## Selecting one of the crystals that contain barium by its shear modulus

Calculations with PBEsol in GPAW were made one candidate at a time to find which of 8 crystals that contain barium had a shear modulus of 119.02 GPa, with a tolerance of 4.00 GPa.

For each candidate, the mean nearest-neighbour distance was available from previous calculations, as the table shows.

| candidate | structure | mean nearest-neighbour distance (Å) |
|---|---|---|
| Ba3As2S8 | P-3m1 | 2.3797 |
| BaSi2 | P-3m1 | 2.7023 |
| Ba2ZnTeO6 | Fm-3m | 2.1445 |
| BaB6 | Pm-3m | 1.9385 |
| BaLiAs | P6_3/mmc | 2.9192 |
| BaTiS3 | R3m | 2.5025 |
| Ba4Se3O | Pm-3m | 3.1966 |
| BaTe2S | P-42_1m | 2.7253 |

Previous results had indicated that, among crystals that contain barium, a larger mean nearest-neighbour distance usually meant a lower shear modulus, and candidates were chosen with this in view.

1. For BaTiS3, the first candidate, the shear modulus was 34.84 GPa.
2. The result fell short of the target, and a candidate with a smaller mean nearest-neighbour distance was chosen, BaB6 at 1.9385 Å. This gave 134.06 GPa.
3. A straight line through the last two results put the target at a mean nearest-neighbour distance of about 2.0240 Å. Of the candidates left, Ba2ZnTeO6 came nearest, at 2.1445 Å, and it gave 62.05 GPa.

After three runs, the search was brought to a close with no crystal found. The results gathered up to that point, read according to the guiding rule, placed the mean nearest-neighbour distance of the sought crystal between 1.9385 Å and 2.1445 Å. No remaining candidate had a value in that interval, and the closest result had been 134.06 GPa for BaB6.